The target is a strain normal to the plane of -0.732 % for Rb4VS4 (P-43m). A deviation of up to 0.200 % is acceptable. We change the biaxial strain in the (110) plane and calculate with MACE-MPA-0 in MACE. Keep in mind that only a few settings are available. They are -2, -1, +1 and +2 %.

At -1 %, the first calculation yields 1.019 %. The current value is too high. Here the physics helps, since a crystal that is stretched in a plane usually gets thinner across it. The next setting is therefore +1 %. It gives -0.697 %. That is what we wanted. The target of -0.732 % is reached within the tolerance, and the search ends after two runs.